The target is a transverse speed of sound of 3.82 km/s, within 0.09 km/s, among 10 crystals that contain vanadium. Each candidate is calculated separately with MACE-MPA-0 in MACE 0.3.16.

For each candidate, the volume per atom is known from earlier calculations:

```
candidate          volume per atom (Å³)
VWO5 (Pmn2_1)                     13.52
HfTa2NbV2C4 (Pm)                  12.29
Nb2VCN2 (P-3m1)                   10.32
HfVO4 (P-42_1m)                   11.54
VPt2Si3 (Pmc2_1)                  14.47
Ti4VCN4 (Immm)                     9.43
Hf2V2WC5 (R-3m)                   10.59
VW2Mo3C6 (P3m1)                   10.12
VCo3Ni2SiGe2 (Pm)                 11.93
TaVBe2C2 (P-6m2)                   8.48
```

In earlier results for crystals that contain vanadium, volume per atom and transverse speed of sound mostly move in opposite directions, a larger volume per atom coming with lower values of transverse speed of sound. The next candidate is chosen accordingly.

First comes Nb2VCN2, which gives 4.23 km/s.

The value is too high, so HfVO4 is tried next for its larger volume per atom of 11.54 Å³. It gives 3.58 km/s.

A linear estimate from the last two results points to a volume per atom of about 11.09 Å³. The nearest remaining candidate is Hf2V2WC5, at 10.59 Å³, which gives 4.01 km/s.

No untried candidate has a volume per atom between 10.59 Å³ and 11.54 Å³, the range indicated by the results and the search rule. The search therefore ends without a hit. Of the crystals tried, Hf2V2WC5 came closest, at 4.01 km/s.